# Choice of strain along [110] under uniaxial stress for a target volume per atom of BN (zinc blende)

The aim is to find the strain along [110] under uniaxial stress at which the volume per atom of BN (zinc blende) reaches 5.691 Å³, within 0.010 Å³. Calculations with LDA in CP2K 2026.2 are used. Only the settings -2.4, -1.2, 0, +1.2 and +2.4 % are accessible to the calculations.

The run at 0 % comes first and gives 5.751 Å³. The current value is too high, and stretching a crystal usually gives it more volume. The search therefore moves to -2.4 %, which yields 5.641 Å³.

By linear estimate from the last two runs, the target lies at about -1.3 %. The run at -1.2 %, the nearest setting available, gives 5.696 Å³. With the target of 5.691 Å³ met within tolerance, no further run is needed. The search took three runs.